Which of 9 crystals of space group R3m has a band gap of 2.6 eV, within 0.1 eV? The band gap is calculated for one candidate at a time with PBE0@PBE in GPAW 26.7.0. Lattice and atomic positions were taken from an earlier relaxation carried out with PBE+D3(BJ).

For every candidate, the mean atomic mass is known in advance:

```
candidate  mean atomic mass (u)
Al2TeSe                   65.13
InTe                     121.21
CaMgPCl                   32.70
NaLuH2F2                  39.66
In2PI                     96.88
MoSeS                     68.99
CdSnS2                    73.81
Mg2PI                     51.62
GaBP2                     35.62
```

For crystals of space group R3m, earlier results suggest that the mean atomic mass and the band gap mostly move in opposite directions. Candidates with a higher mean atomic mass are therefore expected to have a smaller band gap. Starting with CaMgPCl, the calculated band gap is 3.4 eV. Since the value is too high, the next crystal should have a higher mean atomic mass. The choice is Mg2PI, at 51.62 u, and it yields 2.6 eV. That is within the tolerance, so this is the crystal the search was meant to find.